WMo3N4 (P-6m2): finding the share of Mo replaced by Ta for a given volume per atom

Target: a volume per atom of 10.107 Å³ for WMo3N4 (P-6m2), within 0.030 Å³. Variable: share of Mo replaced by Ta. Method: HSE06 in the unnamed plane-wave code. Only the following settings are available: 0, 33.3, 66.7 and 100 %.

At 0 %, the first run gives 9.920 Å³. A value that is too low at an end setting leaves one direction open. The search takes that direction. 33.3 % gives 10.120 Å³.

The result is close enough to the target 10.107 Å³. No further run is needed. For exactly 10.107 Å³, interpolation gives about 31.1 %.